Which of the crystals of space group R-3m meets the electron mean free path at 300 K requirement

This memo describes a search among 14 crystals of space group R-3m for a crystal whose electron mean free path at 300 K is 2.14 nm, within 0.50 nm. Each candidate is calculated in turn with PBEsol in the unnamed code. Earlier calculations give the Fermi velocity of each candidate, as listed below.

| candidate | mean Fermi velocity (×10⁵ m/s) |
|---|---|
| Nb2GaC | 4.88 |
| Al2SbP | 8.78 |
| Sc2AsS | 6.23 |
| YHfN2 | 8.96 |
| Sc2GeSe | 5.11 |
| Hf2GaC | 6.10 |
| Sc2TeSe | 3.37 |
| Sc2GeS | 4.26 |
| AuSn2 | 9.62 |
| HfNbC2 | 6.47 |
| HfNbSi2 | 4.03 |
| Sc | 2.05 |
| Nb2AlN | 2.59 |
| AlPt | 9.82 |

Among crystals of space group R-3m, a higher Fermi velocity has mostly gone together with a longer electron mean free path at 300 K in earlier results, and the search uses this to choose the next candidate.

A first calculation for Sc2GeS gives an electron mean free path at 300 K of 8.58 nm.

Since the value is too high, the next choice is Sc, with a lower Fermi velocity of 2.05 ×10⁵ m/s. The result is 2.10 nm.

That value is close enough to 2.14 nm, so this crystal is the one sought, found after two runs.